**Screening of crystals that contain lutetium for a set band gap**

Among 12 crystals that contain lutetium, a crystal with a band gap of 2.69 eV, within 0.20 eV, is sought. Each band gap comes from a PBE calculation in GPAW, done one candidate after another. Before these calculations, all structures were relaxed with LDA.

The mean atomic mass of each candidate is already known and is listed below.

| candidate | structure | mean atomic mass (u) |
|---|---|---|
| LuAlO3 | R-3 | 50 |
| Li2LuCl5 | I4/m | 46 |
| LaLuAl2O6 | R32 | 46 |
| LuTaO4 | I-4m2 | 70 |
| LuCoTeSe | P3m1 | 110 |
| LuYTa2O8 | P2 | 63 |
| LuNi2B2C | I4/mmm | 54 |
| LuFeAsO | P4/nmm | 80 |
| LuFeNiB2C | I-4m2 | 54 |
| LuTaSi2O8 | I-4m2 | 45 |
| LuTaO4 | P-4m2 | 70 |
| Lu2Si3O9 | P6_3/mcm | 41 |

Among crystals that contain lutetium, a higher mean atomic mass has mostly gone with a smaller band gap in earlier results. The search uses this as a guide.

Starting with Lu2Si3O9, the band gap comes out as 4.62 eV. Since the result is too high, LuYTa2O8 is chosen for its higher mean atomic mass (63 u). It gives 4.03 eV. Too high. Next comes LuFeAsO, whose mean atomic mass is higher at 80 u, and it gives 0.00 eV. Too low. Next comes LuTaO4 (I-4m2), whose mean atomic mass is lower at 70 u, and it gives 2.63 eV. Here the result falls within the tolerance, identifying this crystal as the one looked for.